At which biaxial strain in the (001) plane does CuSe2 (Pnnm) have a volume per atom of 18.99 Å³, within 0.03 Å³? To be answered by PBEsol calculations in VASP. Runs are available only at -1.6, -0.8, 0, +0.8 and +1.6 %.

First run at 0 % gives 18.87 Å³. +0.8 % was chosen next because stretching a crystal usually gives it more volume and the value so far is too low. It gives 19.00 Å³. This is within the tolerance around the target of 18.99 Å³, so the search ends here after two runs. Interpolated setting for exactly 18.99 Å³: about +0.738 %.